The question was which of 9 crystals that contain molybdenum had a formation energy of -0.701 eV/atom, within 0.020 eV/atom. It was answered by MACE-MPA-0 calculations in MACE 0.3.16, one candidate after another.

The volume per atom of each candidate was known from earlier calculations and is listed below.

| candidate | volume per atom (Å³) |
|---|---|
| NbMo (I4_1/amd) | 16.77 |
| Al10CoMo (R-3) | 14.75 |
| AgPtMo2 (Pmm2) | 15.81 |
| MoSiGe (Cmmm) | 14.56 |
| NbWMoSi6 (Fmm2) | 13.77 |
| W2Mo2Si7Ge (Pm) | 13.72 |
| Ga4Fe2WMoGe4 (I-42m) | 15.62 |
| HfCo2MoSi2 (Pmn2_1) | 13.31 |
| TiRu6Mo (P-6m2) | 14.36 |

Among crystals that contain molybdenum, a larger volume per atom mostly went with a higher formation energy in earlier results, and the search made use of this.

1. The first calculation, for TiRu6Mo, gave a formation energy of -0.144 eV/atom.
2. The result was above the target, and the next candidate was chosen with a smaller volume per atom. This was HfCo2MoSi2 (13.31 Å³), which gave -0.698 eV/atom.

This crystal met the target of -0.701 eV/atom and was therefore the one sought.